Calculations with PET-OMat-S in UPET 0.3.1 were run one candidate at a time to find which of 11 crystals that contain chromium gives a density of 3.044 g/cm³ within 0.200 g/cm³. The candidates and their known mean atomic mass were as follows.

| candidate | structure | mean atomic mass (u) |
|---|---|---|
| CrTe | rock salt | 90 |
| CrMoN2 | P-3m1 | 44 |
| CrW | Cmmm | 118 |
| Eu2MnCrBi4 | Imm2 | 156 |
| CrAuSe2 | P-3m1 | 102 |
| CrPbO2 | P4/mmm | 73 |
| CsKCr4As4 | C2/m | 68 |
| CrNi10W | Cm | 69 |
| CrFe3O6 | R3 | 32 |
| K2MgCrF6 | I4/mmm | 27 |
| CrMo2N3 | P-6m2 | 48 |

Among crystals that contain chromium, earlier data showed mean atomic mass and density mostly rising together: a higher mean atomic mass usually meant a higher density. Candidates were picked accordingly.

1. The search started with CsKCr4As4, which gave 5.316 g/cm³.
2. To bring the value down, a lower mean atomic mass was needed. CrFe3O6, at 32 u, was calculated and returned 4.981 g/cm³.
3. Since the value exceeded the target, K2MgCrF6 was chosen for its lower mean atomic mass of 27 u. The result was 3.094 g/cm³.

This crystal satisfied the criterion, and the search was closed.